Out of 10 films with (100) faces, I wanted one whose ionisation energy came to 7.45 eV within 0.09 eV. I ran HSE06@PBE calculations in GPAW, one candidate after another. Before these runs, the structures had already been relaxed with PBEsol.

Values of band gap for all candidates were available from earlier calculations, as follows:

```
candidate	crystal structure	film	band gap (eV)
AlGa2SbAs2(100)	Pmn2_1	6.2 Å	0.7
Al4GaP5(100)	I-4	4.3 Å	1.3
Si2CN4(100)	Aea2	13.8 Å	5.2
AgAuS(100)	Cmcm	8.9 Å	1.8
LiGaS2(100)	Pmn2_1	5.7 Å	3.3
Mg3H2Cl4(100)	I4/mmm	7.3 Å	5.7
Al2InAs2P(100)	I-4m2	8.1 Å	1.7
YAgTe2(100)	P-42_1m	3.5 Å	1.8
Zn2HgSeS2(100)	Imm2	7.9 Å	2.6
Ba2CaB2O6(100)	C2/m	12.6 Å	4.5
```

Among films with (100) faces, earlier results showed band gap and ionisation energy mostly rising together: a larger band gap usually meant a higher ionisation energy. This guided the choice. My first pick was Mg3H2Cl4(100), with a result of 8.27 eV. Too high, so I moved to a smaller band gap and tried Si2CN4(100), whose band gap is 5.2 eV. The result was 7.47 eV. Since that was close enough to 7.45 eV, this crystal was the one sought.